Our question concerns TaNbO5 (Pmc2_1): which biaxial strain in the (001) plane yields a density of 4.87 g/cm³ within 0.01 g/cm³? We proceed by running PET-OMAD-S calculations in UPET 0.3.1. Calculations are available only at -2.25, -1.5, -0.75 and 0 %, so the answer has to be one of these settings.

A first calculation at 0 % yields 4.79 g/cm³. The value so far is too low. Since stretching a crystal usually lowers its density, the next setting to try is -1.5 %, which gives 4.96 g/cm³. The linear estimate from the last two runs is about -0.71 %. The nearest setting we can use is -0.75 %, giving 4.87 g/cm³. We have thus reached 4.87 g/cm³ within the tolerance, and the search finishes here.